**Which strain along [001] under uniaxial stress gives SrTe (rock salt) the transverse strain we want**

Here's the question. At what strain along [001] under uniaxial stress does the transverse strain of SrTe (rock salt) reach 0.305 %, within 0.030 %? We answer it with rSCAN calculations in GPAW 26.7.0. We can't pick any setting we like. We can run at -2.4, -1.2, +1.2 and +2.4 %, and only there.

First run: +1.2 %. Result: −0.143 %. So far the value is too low. We know that a crystal that is stretched in one direction usually shrinks across it. So the next setting is −1.2 %. It gives 0.146 %. Put a straight line through those two points. The target sits at roughly −2.5 %. We run −2.4 %, the nearest setting, and get 0.297 %. So the answer is −2.4 %, with 0.297 %. We needed three runs to get there.

The table below lists every run so far, in order.

| strain (%) | transverse strain (%) |
|---|---|
| 1.2 | −0.143 |
| −1.2 | 0.146 |
| −2.4 | 0.297 |